For LuScAl2O6 (Pmma), we are looking for the pressure that gives a lattice parameter b of 5.124 Å within 0.003 Å. Each run is a PET-OMAD-S calculation in UPET. For now, the set of settings we can run is limited to 0, 2, 4 and 6 GPa.

First up is the run at 0 GPa, which gives 5.161 Å.

Our current value is too high, and pressure usually shortens the lattice parameters. That tells us which side to search, so the next setting was 4 GPa, giving 5.123 Å.

This meets the target of 5.124 Å within the tolerance, and the search is finished.

For exactly 5.124 Å, interpolation between the runs gives a setting of about 3.89 GPa.